The search here runs through 13 films with (001) faces, looking for a work function of 3.9 eV within 0.1 eV. Each candidate is calculated in turn with PBE, using SIESTA 5.4.2. Earlier calculations already give the mean nearest-neighbour distance of each candidate, as the table shows.

```json
[
  {"candidate": "Al(001)", "crystal structure": "fcc", "film": "22.2 Å", "mean nearest-neighbour distance (Å)": 2.856},
  {"candidate": "Al2CuAg2(001)", "crystal structure": "C2/m", "film": "9.3 Å", "mean nearest-neighbour distance (Å)": 2.705},
  {"candidate": "Mg2Zn(001)", "crystal structure": "C2/c", "film": "12.5 Å", "mean nearest-neighbour distance (Å)": 2.924},
  {"candidate": "Zr2TiN3(001)", "crystal structure": "I4/mmm", "film": "20.3 Å", "mean nearest-neighbour distance (Å)": 2.186},
  {"candidate": "TiSi2(001)", "crystal structure": "Cmcm", "film": "5.3 Å", "mean nearest-neighbour distance (Å)": 2.505},
  {"candidate": "PdF2(001)", "crystal structure": "rutile", "film": "5.2 Å", "mean nearest-neighbour distance (Å)": 2.000},
  {"candidate": "Cu2Pd3(001)", "crystal structure": "–", "film": "10 Å, Cu at the surface", "mean nearest-neighbour distance (Å)": 2.630},
  {"candidate": "Hf2Cu(001)", "crystal structure": "I4/mmm", "film": "11.2 Å", "mean nearest-neighbour distance (Å)": 2.810},
  {"candidate": "Ni2SiGe(001)", "crystal structure": "P2_1/m", "film": "17.3 Å", "mean nearest-neighbour distance (Å)": 2.325},
  {"candidate": "W2Mo(001)", "crystal structure": "I4/mmm", "film": "18.9 Å", "mean nearest-neighbour distance (Å)": 2.712},
  {"candidate": "Al4Ni3Sn2(001)", "crystal structure": "–", "film": "12 Å, Sn at the surface", "mean nearest-neighbour distance (Å)": 2.611},
  {"candidate": "VNi2(001)", "crystal structure": "Immm", "film": "18.8 Å", "mean nearest-neighbour distance (Å)": 2.510},
  {"candidate": "RbBaAg2O4(001)", "crystal structure": "–", "film": "9 Å, Rb at the surface", "mean nearest-neighbour distance (Å)": 2.203}
]
```

For films with (001) faces, earlier calculations suggest that the work function is mostly smaller when the mean nearest-neighbour distance is larger. The choice of candidates follows that trend.

Starting with Ni2SiGe(001), the calculation gives 4.3 eV. Above the target, then. Next in line is TiSi2(001), chosen for its larger mean nearest-neighbour distance of 2.505 Å, and it gives 4.3 eV. Since the value is above the target, Cu2Pd3(001) follows, its mean nearest-neighbour distance of 2.630 Å being larger. It returns 4.1 eV. A straight line through the last two results puts the target at a mean nearest-neighbour distance of about 2.755 Å. Of the candidates left, W2Mo(001) comes nearest (2.712 Å), and it gives 3.4 eV. Since the value is below the target, Al2CuAg2(001) follows, its mean nearest-neighbour distance of 2.705 Å being smaller. It returns 3.9 eV. This crystal fits, and the search ends here.